## On the pressure required for a given lattice parameter a in Bi (Pm-3m)

The aim is to find the pressure at which Bi (Pm-3m) has a lattice parameter a of 3.25 Å, to within 0.01 Å. Calculations were carried out with PBE+SOC in VASP. Calculations are available only at 0, 1, 2 and 3 GPa.

Starting at 0 GPa, the calculation returns 3.30 Å. So far the value is too high. It is known that pressure usually shortens the lattice parameters. The search therefore continues with 2 GPa, and the result is 3.25 Å. The result is within the tolerance, so no further runs are needed. The search required two runs in total.